# Finding the biaxial strain in the (001) plane that gives MnFe2Ni9 (P4/mmm) a chosen density

We want to find the biaxial strain in the (001) plane at which MnFe2Ni9 (P4/mmm) has a density of 8.948 g/cm³, give or take 0.009 g/cm³. To do so, we run calculations with PBEsol in Quantum ESPRESSO 7.5. Only the following settings can be computed: -0.8, 0, +0.8 and +1.6 %.

Starting at +1.6 %, the calculation returns 8.892 g/cm³. The value so far is too low. Since stretching a crystal usually lowers its density, the next setting to try is 0 %, on the side this points to. It gives 9.007 g/cm³.

A straight line through the last two runs reaches the target at about +0.82 %. The nearest available setting is +0.8 %, which gives 8.950 g/cm³. The target of 8.948 g/cm³ has now been reached closely enough, and the search finishes after three runs.